**VN (P4/nmm): pressure required for a given mean nearest-neighbour distance**

The question was at which pressure the mean nearest-neighbour distance of VN (P4/nmm) would be 2.0300 Å, with a tolerance of 0.0007 Å. It was answered by runs with PBE in VASP. The runs were restricted to the following settings: 0, 2, 4 and 8 GPa.

Starting at 4 GPa, the calculation returned 2.0370 Å.

The value so far was too high. Since pressure usually brings the atoms closer together, the next run used 8 GPa, which gave 2.0302 Å.

This lay within the tolerance, and no further settings were tried.